This example asks at which pressure the density of ZrTaSi2 (Pmmm) equals 8.34 g/cm³, to within 0.04 g/cm³. We answer it by calculations in VASP 6.6.1 with PBE. Calculations are available only at the following settings: 0, 4, 8, 12 and 16 GPa.

The first run, at 0 GPa, gives 8.04 g/cm³. The value so far is too low. Since pressure raises the density, the next setting should lie on the side this indicates, so we try 4 GPa. It gives 8.26 g/cm³. The direction was right, but the step was too small. A run further on, at 8 GPa, gives 8.47 g/cm³. The results for 4 GPa and 8 GPa enclose the target of 8.34 g/cm³. These two settings are neighbours, so there is nothing in between to try, and neither result lies within the tolerance. The closest result is the one for 4 GPa, namely 8.26 g/cm³. On a straight line between the two, the target corresponds to roughly 5.5 GPa.